### Which of the crystals of space group Cm has the wanted transverse speed of sound

Find which of 13 crystals of space group Cm has a transverse speed of sound within 0.100 km/s of 1.925 km/s. Each candidate is calculated in turn, using MACE-MPA-0 in MACE 0.3.16. The candidates and their volumes per atom, as found in earlier calculations, are given in the table.

```
candidate       volume per atom (Å³)
Si5GeSn2C2                      18.8
Mg3PbTe2Se2                     32.7
NiPd7B4                         12.7
Mg2Zn3CdTe2Se4                  27.9
ZrHfInTlO6                      20.8
HfTaNb5N7                       11.2
MnIn2AgSeS3                     25.8
VW2Si5Ge                        13.5
Al8In2Sb4AsP5                   25.2
Ga4Sb2AsP                       25.7
AlGaB2N4                         8.4
TaW2Si5Ge                       14.1
ZnSiO3                          10.5
```

For crystals of space group Cm, earlier results show the transverse speed of sound is mostly lower where the volume per atom is larger. That points the way.

First, AlGaB2N4: 5.504 km/s. Too high. We therefore take Mg3PbTe2Se2, whose volume per atom is larger (32.7 Å³), and obtain 1.569 km/s. From the last two results, a straight line places the target at about 30.5 Å³ in volume per atom. We take Mg2Zn3CdTe2Se4 (27.9 Å³) and obtain 1.974 km/s. This crystal therefore meets the requirement, which ends the search.